## Finding the strain along [100] under uniaxial stress that gives Sr3Mg2Zr3 (P-4m2) its target volume per atom

This memo tracks a search: for Sr3Mg2Zr3 (P-4m2), what strain along [100] under uniaxial stress brings the volume per atom to 31.09 Å³ within 0.01 Å³? Each run uses PBE in VASP 6.6.1. The choice is restricted to the settings we can actually run, which are 0, +0.8, +1.6 and +2.4 %.

We start at 0 % and get 31.01 Å³. So far the result is too low. We know that stretching a crystal usually gives it more volume, so that points to +0.8 % as the next setting. It gives 31.05 Å³. From the last two runs, a linear estimate lands at about +1.60 %. The closest setting we can use is +1.6 %. Result: 31.09 Å³. The search ends here, since this is within the tolerance. Total: three runs.